The task is to find the biaxial strain in the (001) plane that gives BP (zinc blende) a mean nearest-neighbour distance of 1.9770 Å within 0.0010 Å. Each run is a PBE calculation in the unnamed code. The set of possible settings is fixed: 0, +0.75, +1.5 and +2.25 %.

I started at 0 %, which gives 1.9695 Å. So far the value is too low. The next setting follows from the fact that stretching a crystal usually moves its atoms apart, which points to +0.75 %. Its result is 1.9773 Å. The value is acceptably close to 1.9770 Å, so no further runs are needed. An interpolation between the runs puts the exact value of 1.9770 Å at roughly +0.721 %.